For 8 crystals of space group I4/mmm, the maximum zone-centre phonon frequency without LO shift is not yet known. The crystal that reaches 391.07 cm⁻¹, within 20.00 cm⁻¹, is located by calculating the candidates successively with PBEsol in VASP. The mean nearest-neighbour distance of each candidate, known from earlier calculations, is listed in the table below.

```
candidate	mean nearest-neighbour distance (Å)
SrAg2Ge2	2.7112
K2HgF4	2.3189
Zr2HfC3	2.3138
Mg2Ag	2.8258
HfTi2N3	2.0894
TaGe2	2.7502
Sn3TeSe2	2.9737
LaAl4	2.7342
```

The selection is guided by a trend found earlier for crystals of space group I4/mmm: those with a larger mean nearest-neighbour distance tend to have a lower maximum zone-centre phonon frequency without LO shift. The search begins with SrAg2Ge2. Its maximum zone-centre phonon frequency without LO shift is calculated to be 226.14 cm⁻¹. Being too low, this result points to a crystal with a smaller mean nearest-neighbour distance. The choice falls on K2HgF4 (2.3189 Å), which yields 388.85 cm⁻¹. Since this result is within the tolerance, the crystal in question is the one looked for.